Which biaxial strain in the (001) plane gives TiMo (Cmmm) the wanted mean nearest-neighbour distance

At which biaxial strain in the (001) plane does the mean nearest-neighbour distance of TiMo (Cmmm) reach 2.670 Å, within 0.001 Å? We answer this with AM05 calculations in SIESTA 5.4.2. Only the settings -1, -0.5, 0, +0.5 and +1 % are available for runs.

At 0 %, the calculation gives 2.657 Å. That is too low, and one run does not show which way to go, so a second run is made at +1 %. It gives 2.647 Å. The last two runs, joined by a straight line, point to about −1.30 %. The closest setting we can use is −1 %, giving 2.670 Å. This matches the target of 2.670 Å within tolerance. The search stops after three runs.